**Finding the strain along [010] under uniaxial stress that gives SiO2 (Ima2) the wanted transverse strain**

The goal is a transverse strain of -0.255 % for SiO2 (Ima2), within 0.040 %. We vary the strain along [010] under uniaxial stress and calculate each setting with PET-MAD-S 1.6 in UPET. We pick the answer from -1, -0.5, +0.5 and +1 %, because those are the only settings we can run.

We start at -0.5 % and get 0.108 %. The current value is too high. Physics tells us that a crystal that is stretched in one direction usually shrinks across it. On that basis we pick +1 % next and get -0.443 %. From the last two runs, a linear estimate gives about +0.49 %. The nearest setting we can use is +0.5 %, and it gives -0.249 %. This meets the target of -0.255 % within the tolerance, which ends the search after three runs.

For reference, the next table shows each run from this page in the order in which it was made.

| strain (%) | transverse strain (%) |
|---|---|
| -0.5 | 0.108 |
| 1 | -0.443 |
| 0.5 | -0.249 |